# A search among crystals of two elements for a chosen bulk modulus

Which of 15 crystals of two elements has a bulk modulus of 87.85 GPa, within 7.00 GPa? To find out, I calculated the bulk modulus of the candidates one at a time with PET-MAD-S 1.6 in UPET.

For each candidate, the mean nearest-neighbour distance has been calculated previously and is given in the following table.

```
candidate           mean nearest-neighbour distance (Å)
Si5Sn (R32)                                        2.60
WO3 (ReO3 type)                                    1.90
LuH2 (fluorite)                                    2.16
Ta2S5 (I4/mmm)                                     2.32
CdCu (CsCl type)                                   2.73
GaP (wurtzite)                                     2.36
ZrCd3 (Cu3Au type)                                 3.10
SrBi3 (Cu3Au type)                                 3.57
MgAl (P4/mmm)                                      2.96
Pt3Sn (Cu3Au type)                                 2.84
Mg5Cd (P-62m)                                      3.11
NbS (NiAs type)                                    2.53
Pb5C3 (Pmm2)                                       2.43
NaF (rock salt)                                    2.30
OsO3 (ReO3 type)                                   1.87
```

In earlier results for crystals of two elements, the mean nearest-neighbour distances and bulk moduli mostly move in opposite directions, a larger mean nearest-neighbour distance going with a lower bulk modulus. I used this when choosing among the candidates. Starting with SrBi3, I obtained a bulk modulus of 45.60 GPa. To bring the value up, the next crystal needed a smaller mean nearest-neighbour distance. I took Mg5Cd, with 3.11 Å, and the result was 40.78 GPa. The result for Mg5Cd moved away from the target, against the rule of thumb, so the mean nearest-neighbour distance is evidently not all that counts. I continued the search nonetheless. To bring the value up, the next crystal needed a smaller mean nearest-neighbour distance. I took CdCu, with 2.73 Å, and the result was 94.60 GPa. The search can stop here, as this crystal matches the target value, 87.85 GPa.